### A target shear modulus among crystals of space group Imm2

The aim is to find, among 8 crystals of space group Imm2, one whose shear modulus comes to 40 GPa, within 1 GPa. I ran PET-OMAD-S in UPET for one candidate at a time.

For reference, this table shows the mean nearest-neighbour distance of each candidate from earlier calculations.

```
candidate    mean nearest-neighbour distance (Å)
Zr3Hf                                      3.124
Pd3PtSiGe3                                 2.519
Hg5Te4S                                    2.698
Cd4HgTe3Se2                                2.730
AlGaInP3                                   2.398
AlIn2P3                                    2.425
Hf2NbCN2                                   2.220
Sc2GeSeS3                                  2.529
```

For crystals of space group Imm2, the earlier data suggest a pattern: the mean nearest-neighbour distance and the shear modulus mostly move in opposite directions. So when I needed a lower shear modulus, I looked at candidates with a larger mean nearest-neighbour distance.

For the first candidate, Hf2NbCN2, I obtained 159 GPa.

Since the result was too high, the next candidate needed a larger mean nearest-neighbour distance. I chose Cd4HgTe3Se2, with 2.730 Å, and got 14 GPa.

A straight line through the last two results puts the target at a mean nearest-neighbour distance of about 2.639 Å. Of the candidates left, Hg5Te4S comes nearest with 2.698 Å, and it gave 13 GPa.

Hg5Te4S did not follow the rule of thumb: its result moved away from the target. So the mean nearest-neighbour distance is only part of the picture, and the search continued. To bring the value up, I turned to a crystal with a smaller mean nearest-neighbour distance. That was Sc2GeSeS3, at 2.529 Å, which gave 39 GPa.

The value is close enough to 40 GPa, so this crystal is the one I wanted, found after four runs.